The aim is to find, among 11 crystals of space group C2/m, one with a minimum direct gap of 4.741 eV, within 0.200 eV. Candidates are calculated one by one with HSE06@PBE in GPAW. All calculations use structures previously relaxed with PBE+D3(BJ). The table lists the known mean atomic mass of each candidate.

```
candidate  mean atomic mass (u)
AgSO3F                       34
NbSe2Br2                     82
Ga4GeSe8                     76
Mo2SeS3                      61
WMoTe4                      132
LiGaCl4                      36
ZnCdCl4                      53
As2Te3                      107
WMoS4                        68
LiBiBr4                      89
WMoSe4                       99
```

The choice draws on earlier results for crystals of space group C2/m: there, a higher mean atomic mass usually comes with a smaller minimum direct gap.

Candidate one is As2Te3, at 0.803 eV. A lower mean atomic mass should raise the result, so LiGaCl4 (36 u) follows and gives 4.501 eV. Too low, so the search moves to a lower mean atomic mass and takes AgSO3F (34 u), which yields 4.629 eV. This crystal is the one sought, and the search ends.